The question is which of 10 films with (100) faces reaches an ionisation energy of 5.75 eV, within 0.10 eV. We answer it by calculating one candidate after the other with r2SCAN+D3(BJ) in VASP 6.6.1. Before these calculations, the structures were relaxed with a different method, r2SCAN. For each candidate, the table lists the band gap from earlier calculations.

```
candidate,crystal structure,film,band gap (eV)
NaAlSi(100),P4/nmm,12.3 Å,0.17
Zn3TeSeS(100),Imm2,8.1 Å,2.01
Cd3Se2S(100),I-4m2,8.6 Å,1.83
SiO2(100),C222_1,13.0 Å,2.62
CdHgS2(100),Pca2_1,3.6 Å,1.72
Al2InSb3(100),Imm2,8.9 Å,1.07
In2O3(100),C2/m,17.4 Å,1.28
AlInP2(100),P-4m2,18.0 Å,1.38
Al2GaSb2As(100),Imm2,4.3 Å,1.81
NaZnSb(100),P4/nmm,11.0 Å,0.21
```

A useful guide comes from earlier results for films with (100) faces. Those with a larger band gap mostly have a higher ionisation energy, so we pick candidates with this in mind.

1. The first candidate is AlInP2(100), and its ionisation energy comes out as 5.54 eV.
2. The value lies below the target. Moving to a larger band gap, we calculate CdHgS2(100), whose band gap is 1.72 eV, and get 5.74 eV.

This is the crystal we were looking for, and the search ends here after two runs.